There are 8 films that contain titanium to choose from, and the aim is an ionisation energy of 7.304 eV, within 0.100 eV. Each candidate's ionisation energy is computed separately at the PBEsol level in VASP 6.6.1.

For each candidate the band gap has been computed before, and the results are set out here.

| candidate | crystal structure | film | band gap (eV) |
|---|---|---|---|
| TiPdSi(110) | half-Heusler | 10.3 Å | 0.152 |
| TiSnS4(110) | Imma | 10.0 Å | 0.838 |
| BaTiAg2Se4(001) | I222 | 8.4 Å | 1.100 |
| HfTiO4(110) | C2/m | 10.9 Å | 3.239 |
| TiAlN2(11-20) | P3m1 | 6.3 Å | 0.389 |
| HfTiSe4(110) | I4_1/amd | 12.5 Å | 0.760 |
| Ti2N2O(110) | Cmc2_1 | 20.5 Å | 2.066 |
| TiSiO4(100) | Cmmm | 15.6 Å | 0.917 |

In earlier results for films that contain titanium, the band gaps and ionisation energies have mostly risen together, a larger band gap usually meaning a higher ionisation energy. The selection follows this pattern.

1. First in line is BaTiAg2Se4(001), with a calculated ionisation energy of 5.460 eV.
2. The value lies below the target, and Ti2N2O(110), whose band gap of 2.066 eV is larger, is tried next. The result is 4.659 eV.
3. That Ti2N2O(110) moves the result away from the target indicates that the band gap is only a partial guide. The search is continued. Being too low, the result points towards a larger band gap. The choice falls on HfTiO4(110) (3.239 eV), which gives 7.297 eV.

This crystal therefore meets the requirement, and the search is complete.